This page records a search among 15 crystals of space group R3m for a minimum direct gap of 1.47 eV (tolerance 0.08 eV). Each candidate was calculated individually with LDA as implemented in GPAW. All calculations start from structures relaxed with PBE+D3(BJ). Each candidate is listed below together with its known mean atomic mass.

```json
[
  {"candidate": "WTeSe", "mean atomic mass (u)": 130.14},
  {"candidate": "WSeS", "mean atomic mass (u)": 98.29},
  {"candidate": "SbAsTe2S", "mean atomic mass (u)": 96.79},
  {"candidate": "SnPbAsP", "mean atomic mass (u)": 107.95},
  {"candidate": "LiAlNCl", "mean atomic mass (u)": 20.84},
  {"candidate": "MoSe2", "mean atomic mass (u)": 84.63},
  {"candidate": "LiAsNF", "mean atomic mass (u)": 28.72},
  {"candidate": "BiSbTeSe2", "mean atomic mass (u)": 123.26},
  {"candidate": "LiInNCl", "mean atomic mass (u)": 42.80},
  {"candidate": "BiSbTe2Se", "mean atomic mass (u)": 132.98},
  {"candidate": "LiPNF", "mean atomic mass (u)": 17.73},
  {"candidate": "LiGaNCl", "mean atomic mass (u)": 31.53},
  {"candidate": "Sb2TeSeS", "mean atomic mass (u)": 96.43},
  {"candidate": "LiSbNF", "mean atomic mass (u)": 40.43},
  {"candidate": "W4SeS7", "mean atomic mass (u)": 86.56}
]
```

Earlier results for crystals of space group R3m show that those with a higher mean atomic mass mostly have a smaller minimum direct gap. This tendency guides the choice of the next candidate. The search begins with BiSbTe2Se, which gives 0.22 eV. The next candidate is MoSe2, selected for its lower mean atomic mass of 84.63 u, since the previous value was too low. Its result is 1.52 eV. This is the crystal that was looked for, and the search concludes after two runs.